# Screening point defects in crystals that contain arsenic by their change in volume per atom

Our task is to find a crystal. It should have a change in volume per atom of −1.45 %, within 0.20 %. The candidates are 11 point defects in crystals that contain arsenic, and we calculate them one by one with PBE in SIESTA. Here is a table of the distance to the site's neighbours for all candidates. The values come from earlier calculations.

```
candidate    crystal structure                                           defect  mean distance to neighbours (Å)
Al3Ga4As7                   Cm                       Ge-doped, cell of 28 atoms                             2.58
Ga4As3P                     Cm                                           25% Si                             2.45
GaIn2SbAs2                P3m1                                         12.5% Sn                             2.73
In6SbAs5                  P3m1                                         5.56% Cd                             2.70
Rb2Ca2SbAs                P4mm  25% Ba, +1.5% biaxial strain in the (001) plane                             4.07
Ga3InSb2As2                R3m                                          12.5% N                             2.23
GaIn2As3                 I-4m2                                           10% Sn                             2.71
GaInAsN                   Pmm2  12.5% Si, −2% biaxial strain in the (100) plane                             2.44
Ga3Sb2As                  P3m1                       Se-doped, cell of 24 atoms                             2.68
AlGaAsN                   P3m1                                            25% C                             2.00
BaAgAs                P6_3/mmc                       Si-doped, cell of 24 atoms                             2.57
```

The distance to the site's neighbours is a good guide here. For point defects in crystals that contain arsenic, earlier results show that a larger distance to the site's neighbours mostly means a larger change in volume per atom. We choose candidates with this in mind.

Our first choice is GaIn2As3 with 10% Sn. For it we obtain 1.09 %. This result is too high. So we pick a crystal with a smaller distance to the site's neighbours. We choose Ga3InSb2As2 with 12.5% N, whose distance to the site's neighbours is 2.23 Å. It gives −3.14 %. A linear estimate from the last two results places the target near a distance to the site's neighbours of 2.42 Å. The closest remaining candidate is GaInAsN with 12.5% Si, at 2.44 Å, giving −1.44 %. GaInAsN with 12.5% Si meets the target. Its value is −1.44 %. The search took three runs.